We seek the share of Si replaced by Sn at which ZrSi3O8 (Fmm2) attains a lattice parameter b of 13.009 Å, within 0.100 Å, using SevenNet-l3i5 calculations in SevenNet. Calculations are, however, available only at 0, 33.3, 66.7 and 100 %, so the answer must be drawn from these settings alone.

The first run, at 33.3 %, gives 13.655 Å. The value exceeds the target. Since one run alone does not reveal the direction of change, a further calculation is performed at 66.7 %, yielding 14.294 Å. The direction was wrong. A run at 0 %, on the opposite side, gives 13.044 Å. The result lies within the tolerance, so no further runs are needed.

The runs described above are listed in the table below, in the order in which they were carried out.

| share replaced (%) | b (Å) |
|---|---|
| 33.3 | 13.655 |
| 66.7 | 14.294 |
| 0 | 13.044 |